### Selecting from films with (010) faces a crystal of given ionisation energy

Which of 11 films with (010) faces has an ionisation energy of 7.189 eV, within 0.200 eV? Calculations with HSE06@PBE in GPAW 26.7.0 answer this, one candidate at a time. The geometries on which these values rest were obtained earlier by relaxation with PBEsol. The table below gives the band gap of every candidate, taken from earlier calculations.

| candidate | crystal structure | film | band gap (eV) |
|---|---|---|---|
| SnSiO4(010) | Cmmm | 12.9 Å | 3.249 |
| BaGa2As2(010) | P2_1/c | 4.9 Å | 0.971 |
| Ga2Se3(010) | Cc | 17.5 Å | 2.138 |
| MgCd2HgSe4(010) | Cm | 4.3 Å | 2.703 |
| AlGaInSb3(010) | Imm2 | 8.9 Å | 1.143 |
| Bi3SbTe3S3(010) | Cm | 4.2 Å | 2.403 |
| AlGaIn2P4(010) | Cm | 4.0 Å | 2.702 |
| HfSnO4(010) | Cmmm | 13.6 Å | 3.671 |
| GaIn3As2P2(010) | Cm | 6.2 Å | 1.006 |
| GeSnS2(010) | Cm | 5.9 Å | 0.839 |
| Ga3SbAs2(010) | Cc | 7.1 Å | 1.461 |

Among films with (010) faces, a larger band gap has mostly gone together with a higher ionisation energy in earlier results. The search makes use of this tendency.

We begin with HfSnO4(010), for which the calculation gives 8.737 eV. This is too high, so a crystal with a smaller band gap comes next: AlGaIn2P4(010), whose band gap is 2.702 eV. It gives 6.186 eV. On a linear estimate from the last two results, the target corresponds to a band gap of roughly 3.083 eV. The closest remaining candidate is SnSiO4(010), at 3.249 eV, which yields 8.601 eV. A straight line through the last two results puts the target at a band gap of about 2.929 eV. Of the candidates left, MgCd2HgSe4(010) comes nearest, with 2.703 eV, and it gives 6.331 eV. With the value of 6.331 eV for MgCd2HgSe4(010) as the nearest result, the search has reached its end. What has been computed so far, read together with the rule that shaped the search, requires a band gap between 2.703 eV and 3.249 eV. Among the candidates still untried, none has a band gap in that range.